The question here is at which thickness of a film with (11-20) faces the surface energy of HfMoN2 (P-6m2) reaches 1.770 J/m², within 0.005 J/m². I answered it with PET-OMAD-S calculations in UPET. Only a fixed set of settings could be run, namely 4.5, 6, 7.4 and 8.9 Å.

I began at 7.4 Å, which gave 1.700 J/m². As the result was below the target and its direction of change was not yet known, I tried 4.5 Å next and obtained 1.767 J/m². This meets the target: at 4.5 Å, the value is 1.767 J/m². The search took two runs.